### Screening crystals of space group Cm for a chosen maximum zone-centre phonon frequency without LO shift

Which of 10 crystals of space group Cm has a maximum zone-centre phonon frequency without LO shift of 426.96 cm⁻¹, within 20.00 cm⁻¹? To answer this, the maximum zone-centre phonon frequency without LO shift was calculated one candidate at a time using PBEsol in VASP 6.6.1.

The following table summarises the mean nearest-neighbour distance of each candidate as known from earlier calculations.

| candidate | mean nearest-neighbour distance (Å) |
|---|---|
| Ga3SbAsP | 2.4213 |
| Al3SbAsP | 2.4371 |
| Mg2ZnHgTe4 | 2.7148 |
| Na2MgSnSe3S | 2.5477 |
| AlInO3 | 1.8977 |
| Si5GeSn2 | 2.4405 |
| HfSiC2 | 1.9670 |
| B3SbAsP | 2.0235 |
| In3SbAsP | 2.6107 |
| ScAlO3 | 1.8659 |

Among crystals of space group Cm, previous results suggest that when the mean nearest-neighbour distance is larger, the maximum zone-centre phonon frequency without LO shift is mostly lower, so this relation was used to select candidates.

The search begins with In3SbAsP, for which the calculation gives 302.55 cm⁻¹. Because the last result is too low, Si5GeSn2 was taken next, as its mean nearest-neighbour distance of 2.4405 Å is smaller, and the calculation gives 438.15 cm⁻¹. This is close enough to the target of 426.96 cm⁻¹, so this crystal is the one that was sought, found after two runs.